**Search among crystals that contain tungsten for a crystal with a given density**

Which of 13 crystals that contain tungsten has a density of 6.73 g/cm³ within 0.50 g/cm³? The density is calculated with PET-MAD-S 1.6 in UPET 0.3.1, one candidate at a time.

Each candidate's mean atomic mass, already known, is listed in the table.

```
candidate        mean atomic mass (u)
Al2WMoN4 (P3m1)                 48.72
TiTaW6 (Pmmm)                  166.48
Al4CuW (Cmme)                   59.22
ZrWC (Fmmm)                     95.69
TiWN2 (P-6m2)                   64.93
AlW (Cmmm)                     105.41
W4Si5Ge3 (Cm)                   91.14
Na2WO4 (spinel)                 41.97
Na6WSnO8 (P2)                   35.53
WMo2O9 (P-3m1)                  43.31
WMoAsP3 (Cm)                    74.61
WMo2 (P-3m1)                   125.25
IrW (P4/mmm)                   188.03
```

The choice uses the trend found earlier for crystals that contain tungsten: a higher mean atomic mass mostly comes with a higher density. The search begins with W4Si5Ge3, with a density of 10.82 g/cm³. Being too high, the result calls for a lower mean atomic mass. Al2WMoN4, with 48.72 u, gives 7.32 g/cm³. From the last two results, a straight line suggests a mean atomic mass of about 41.57 u. Na2WO4, with 41.97 u, is nearest among the rest and gives 5.23 g/cm³. This is too low, so a crystal with a higher mean atomic mass follows: WMo2O9 (43.31 u), which gives 5.27 g/cm³. The search ended with no match. The guiding rule and the results so far place the mean atomic mass of the wanted crystal between 43.31 u and 48.72 u. No untried candidate lies in this interval. Closest result: Al2WMoN4, with 7.32 g/cm³.